For FeBr2 (single layer), the question is which biaxial strain in its plane brings the work function to 5.09 eV within 0.01 eV. Calculations with PBEsol in GPAW 26.7.0 were used to find out. Because the available runs cover just 0, +1, +2 and +3 %, the question can only be answered to the resolution of these settings.

The first run, at 0 %, gives 5.06 eV.

The first run used the setting at one end of the available range, and the value it gave was too low. This meant that only the settings on one side of it were left to try, so the next run used +1 %, which gave 5.09 eV. This is close enough to 5.09 eV to meet the tolerance, and so the search ended.